Films with (111) faces that contain fluorine: selection by band gap

This search looks for a crystal among 8 films with (111) faces that contain fluorine whose band gap comes to 3.10 eV, to within 0.20 eV. Each is calculated in turn with PBE in GPAW 26.7.0. Mean nearest-neighbour distance of the candidates, from earlier calculations:

```
candidate      crystal structure                              film  mean nearest-neighbour distance (Å)
Si4F(111)                      –  13 Å, H-capped, F at the surface                               2.0663
Si3F(111)                      –  10 Å, H-capped, F at the surface                               1.9999
Sn3F(111)                      –  12 Å, H-capped, F at the surface                               2.4008
CdF2(111)               fluorite                            19.0 Å                               2.3710
PbF2(111)               fluorite                             3.5 Å                               2.5797
SrF2(111)               fluorite                            10.1 Å                               2.5218
Sr3Cl2F4(111)                  –           10 Å, Cl at the surface                               2.6107
BaF2(111)               fluorite                            14.5 Å                               2.6849
```

Guide for the selection: in earlier results for films with (111) faces that contain fluorine, mean nearest-neighbour distances and band gaps mostly rise together.

Starting point BaF2(111), result 6.10 eV.

This is too high, so a crystal with a smaller mean nearest-neighbour distance comes next: CdF2(111), whose mean nearest-neighbour distance is 2.3710 Å. It gives 2.99 eV.

That matches the target of 3.10 eV, so this crystal is the answer. Search closed after two runs.